# Search among crystals with the rock-salt structure for a target density of states near the Fermi level

Among 8 crystals with the rock-salt structure, a density of states near the Fermi level of 0.121 states/eV per atom (tolerance 0.030 states/eV per atom) is sought. Each candidate is calculated in turn with PW91 using GPAW 26.7.0. The table lists the volume per atom of every candidate, taken from earlier calculations.

| candidate | volume per atom (Å³) |
|---|---|
| TiC | 10.2 |
| ZrB | 14.7 |
| ScN | 11.4 |
| HfC | 12.6 |
| BiTe | 34.2 |
| SnAs | 24.4 |
| CeTe | 32.1 |
| BiSe | 29.1 |

In earlier results for crystals with the rock-salt structure, the density of states near the Fermi level is mostly higher when the volume per atom is larger. This is used to choose the next candidate.

1. For CeTe, the first candidate, the density of states near the Fermi level comes out as 4.298 states/eV per atom.
2. The value is above the target, so TiC comes next. Its volume per atom, 10.2 Å³, is smaller, and its result is 0.150 states/eV per atom.

This is the crystal that was looked for, after two runs.